The aim is to find the biaxial strain in the (010) plane at which Ta3WN4 (Imm2) has a strain normal to the plane of 0.717 %, to within 0.100 %. The runs use r2SCAN in VASP. Only a fixed set of settings can be run here: -2, -1, +1 and +2 %.

The first run, at -1 %, gives 0.472 %.

The value so far is too low. Since a crystal that is stretched in a plane usually gets thinner across it, the next setting to try is -2 %. It gives 0.959 %.

This search comes up empty. The results for -2 % and -1 %, which are next to each other, bracket 0.717 %, but neither is within the tolerance. -2 % gets closest, at 0.959 %. A straight line between them crosses the target at roughly -1.5 %.